Aim of this series: pick out, from 12 films with (100) faces, a crystal with a minimum direct gap of 0.93 eV within 0.10 eV, calculating one candidate at a time with r2SCAN in the unnamed code. Known from previous calculations, the mean nearest-neighbour distance of the candidates was as follows.

| candidate | crystal structure | film | mean nearest-neighbour distance (Å) |
|---|---|---|---|
| CaLi2SiO4(100) | I-42m | 5.0 Å | 1.77 |
| ZrTiO4(100) | Pmn2_1 | 7.8 Å | 1.85 |
| ZnO(100) | – | 11 Å, Zn at the surface | 1.90 |
| Na3VO4(100) | I-42m | 5.0 Å | 1.88 |
| Al2CuAgTe4(100) | I-42m | 6.1 Å | 2.53 |
| Mg2AlAgS4(100) | I-42m | 5.7 Å | 2.27 |
| SiGeN2O(100) | P2_1 | 19.1 Å | 1.68 |
| Cu2SnTe3(100) | Imm2 | 4.3 Å | 2.55 |
| MgGa2SiN4(100) | I-42m | 11.4 Å | 1.82 |
| AlAgHg2S4(100) | I-42m | 5.8 Å | 2.30 |
| Ga2O3(100) | Pbcn | 3.7 Å | 1.89 |
| Li3SbO4(100) | I4/mmm | 8.3 Å | 1.97 |

Among films with (100) faces, a larger mean nearest-neighbour distance had mostly gone with a smaller minimum direct gap in earlier results. The search was steered by this.

The search began with ZnO(100). Result: 1.39 eV.

The last result was above the target. Next was Li3SbO4(100), chosen for its larger mean nearest-neighbour distance of 1.97 Å, and it gave 2.92 eV.

Li3SbO4(100) went the wrong way, against the rule of thumb. The mean nearest-neighbour distance evidently did not decide the result alone. Continued. Result too high. Moved to a larger mean nearest-neighbour distance with Al2CuAgTe4(100) (2.53 Å): 0.90 eV.

The value fell within the tolerance, so the search ended with this crystal.